Which of 12 crystals of space group Amm2 has a mean nearest-neighbour distance of 1.74 Å, to within 0.03 Å? To answer this, candidates are calculated one after another with PET-OMat-S in UPET 0.3.1. Known values of the mean atomic mass are listed for each candidate in the table below.

```
candidate	mean atomic mass (u)
LiBiS2	70.01
Mg2CrSeO8	25.63
GaB3P4	28.26
InCu2	80.64
ScNbGe2	70.78
Zr3HfCN3	63.27
KLaSn2O6	51.14
Y2Mg3Cd5	81.28
Al11Ga	30.54
TiAl2CoPt2	91.82
SrTiO3	36.70
La2NiSi6	56.11
```

Among crystals of space group Amm2, a higher mean atomic mass has in earlier results mostly gone with a larger mean nearest-neighbour distance, and the selection is guided accordingly.

The first calculation, for GaB3P4, gives 2.03 Å. This is too high, so a crystal with a lower mean atomic mass is taken next. The choice is Mg2CrSeO8, with a mean atomic mass of 25.63 u, and it gives 1.73 Å. Accordingly, this is the crystal sought, and the search is concluded.